Among 13 crystals that contain selenium, one is sought whose maximum zone-centre phonon frequency without LO shift lies within 9.00 cm⁻¹ of 243.05 cm⁻¹. Each candidate is calculated in turn with PBEsol in VASP 6.6.1. Earlier calculations give the following values of bulk modulus for the candidates.

```
candidate,bulk modulus (GPa)
ZnHgSe2 (R3m),56
BaSe (rock salt),40
SnPb4Se5 (I4/mmm),54
SrSe2 (I4/mcm),47
ZnBe3Se2S2 (R3m),82
Zn3CdTe3Se (Pmm2),51
Zn4Te3Se (Pm),53
MgHfSe3 (R-3),65
Na3BiSe4 (I-43m),21
AlCuSe2 (R-3m),65
Cd5TeSe2S2 (Imm2),53
AlHgSbSe (R3m),51
Mg2CdSeS2 (Cmc2_1),56
```

For crystals that contain selenium, previous results show that the maximum zone-centre phonon frequency without LO shift is mostly higher where the bulk modulus is higher. The next candidate is chosen with this in mind.

1. First to be calculated is Zn3CdTe3Se, with 203.23 cm⁻¹.
2. Too low. Moving to a higher bulk modulus, the search takes ZnHgSe2, whose bulk modulus is 56 GPa, and obtains 208.68 cm⁻¹.
3. Since the value lies below the target, MgHfSe3 is chosen for its higher bulk modulus of 65 GPa. Its result is 239.78 cm⁻¹.

The crystal sought has thus been found, and the search is complete.